## The minimum direct gap of CO2 (Pbcn) as a function of pressure

Using DD-r2SCANH in VASP, we looked for the pressure at which the minimum direct gap of CO2 (Pbcn) comes to 11.628 eV, allowing a deviation of 0.020 eV. Before the calculations, the structures were relaxed with a different method, HSE06+D3. Calculations are available only at 0, 1.5, 3 and 4.5 GPa, so the answer is limited to these settings.

At 0 GPa, the starting point, the result is 12.036 eV. With the first run at an extreme setting giving too high a value, there was only one way to go, and 3 GPa was run next, giving 11.694 eV.

The last step helped but did not go far enough, so 4.5 GPa, further along, came next and gave 11.628 eV. The target, 11.628 eV, is thus reached within the tolerance after three runs, and the search ends.